I looked for the biaxial strain in the (001) plane at which Si3Ge4Sn (Amm2) has a volume per atom of 23.72 Å³, within 0.02 Å³. The runs used CHGNet 0.3.0 in the chgnet package. The calculations can only be done at -3, -2, -1 and 0 %, so those are the values to pick from.

The starting point was 0 %, which gave 23.84 Å³. The value is too high. From physics, stretching a crystal usually gives it more volume. So the next run uses -1 %. The result is 23.71 Å³. This lies within the tolerance of the target. The search took two runs.